**The biaxial strain in its plane that gives GaS (single layer) a chosen maximum zone-centre phonon frequency without LO shift**

The task is to find a biaxial strain in its plane for GaS (single layer). At that biaxial strain in its plane, the maximum zone-centre phonon frequency without LO shift should be 331.6 cm⁻¹, within 3.0 cm⁻¹. Calculations with PBE in GPAW answer this. The settings at which a calculation may be performed are restricted to 0, +1.2, +2.4 and +4.8 %.

The first run is at 0 %. It gives 357.7 cm⁻¹. The first run used a setting at one end of the range. Its result was too high. Only settings on one side remain. The next run uses +1.2 %. It gives 349.4 cm⁻¹.

A straight line through the last two runs reaches the target at about +3.8 %. The nearest available setting is +4.8 %. It gives 324.0 cm⁻¹. The target lies between the results at +1.2 % and +4.8 %. So the next run is at +2.4 %, between them. It gives 341.0 cm⁻¹. Between +2.4 % and +4.8 % there is no other setting. The target, 331.6 cm⁻¹, falls between their results. Neither is close enough. The best result is 324.0 cm⁻¹, from +4.8 %. Interpolating linearly gives an estimate of about +3.7 %.